The aim is to find, among 13 crystals that contain nitrogen, one with a band gap of 2.545 eV (tolerance 0.200 eV). Each candidate is calculated in turn with revPBE in GPAW 26.7.0. Structures were not relaxed at this level but taken from a PBEsol relaxation. Candidates with their known mean atomic mass:

```
candidate,mean atomic mass (u)
ZrVCN (P3m1),42.0
Ba2C2S2IN2Cl (Pm),55.3
Sc3GaInN5 (Cm),38.9
NbMo3N4 (P-6m2),54.6
W2N (rutile),127.2
Li3N (P6/mmm),8.7
AlIn3N4 (Pm),53.4
Ta5MoC3N3 (P3m1),89.9
ScAl2InN4 (Pm),33.7
ZrHf2TiN4 (P2/m),69.0
GaAlN2 (R3m),31.2
CrWN2 (Pmm2),66.0
Al5GaN6 (P31m),24.1
```

Previous results for crystals that contain nitrogen say that a higher mean atomic mass mostly means a smaller band gap, at least within this group. The search relies on that.

The first run, for W2N, gives 0.000 eV. Too low. Moving to a lower mean atomic mass, I ran ZrHf2TiN4 (mean atomic mass 69.0 u) and got 0.000 eV. Too low, so next a crystal with a lower mean atomic mass: Al5GaN6 (24.1 u), which gives 3.824 eV. Fitting a line through the last two results gives a mean atomic mass of roughly 39.1 u. Of the remaining crystals, Sc3GaInN5 comes closest with 38.9 u, and gives 1.113 eV. From a straight-line estimate the target should lie at a mean atomic mass of about 31.1 u. Next is GaAlN2 (R3m) (31.2 u), giving 2.810 eV. A linear estimate through the last two runs gives about 32.4 u in mean atomic mass. The closest candidate not yet run is ScAl2InN4, at 33.7 u. It gives 2.329 eV. Nothing found. Going by the data collected and the rule the search follows, the window for mean atomic mass is 31.2 u to 33.7 u, and no remaining candidate sits inside it. The nearest value came from ScAl2InN4: 2.329 eV.